### Density of In4As3P (Pmm2) as a function of biaxial strain in the (001) plane

This search determines the biaxial strain in the (001) plane that gives In4As3P (Pmm2) a density of 5.328 g/cm³ within 0.010 g/cm³. Each run is a PBEsol calculation in GPAW. Results can be obtained for -2.4, -1.2, 0, +1.2 and +2.4 %, and for no setting in between or beyond.

The initial run is at 0 %. It gives 5.426 g/cm³. So far the result is too high. It is known that stretching a crystal usually lowers its density. This points to +1.2 % as the next setting, and it gives 5.375 g/cm³.

From a straight line through the two latest points, the target lies at about +2.3 %. At +2.4 %, the nearest setting, the result is 5.326 g/cm³. The value falls inside the tolerance, which ends the search.

Runs described in this section are collected below in the order they were carried out.

```
strain (%)	density (g/cm³)
0	5.426
1.2	5.375
2.4	5.326
```